### Searching among crystals that contain cobalt for a crystal with a chosen Fermi velocity

Which of 13 crystals that contain cobalt has a Fermi velocity of 3.9 ×10⁵ m/s, to within 0.1 ×10⁵ m/s? The Fermi velocity is calculated for one candidate after another with PBEsol in FLEUR MaX-R8.1. The crystal structures used here had been relaxed beforehand with LDA. The mean atomic mass is already known for each candidate and is listed below.

| candidate | structure | mean atomic mass (u) |
|---|---|---|
| CoNiC2 | P4/mmm | 35.4 |
| CoNiP2 | P4/mmm | 44.9 |
| FeCo2Ni | P4/mmm | 58.1 |
| TiCo2Bi | Heusler | 93.7 |
| TiCo2Sn | Heusler | 71.1 |
| CoNi2Cu | Cmmm | 60.0 |
| TiMnCo2 | Heusler | 55.2 |
| FeCo | CsCl type | 57.4 |
| MnGa2Co | Heusler | 63.3 |
| Al2CoRu | P4/mmm | 53.5 |
| FeCoRuSi | F-43m | 61.0 |
| CoPd | R-3m | 82.7 |
| FeCoIrSi | F-43m | 83.8 |

For crystals that contain cobalt, earlier results indicate that Fermi velocity mostly falls where mean atomic mass is higher. The search uses this to pick candidates.

A first calculation on TiMnCo2 yields 2.9 ×10⁵ m/s. The value lies below the target. A candidate with a lower mean atomic mass is needed. CoNiP2, at 44.9 u, gives 4.0 ×10⁵ m/s. That matches 3.9 ×10⁵ m/s closely enough, so the search stops after two runs.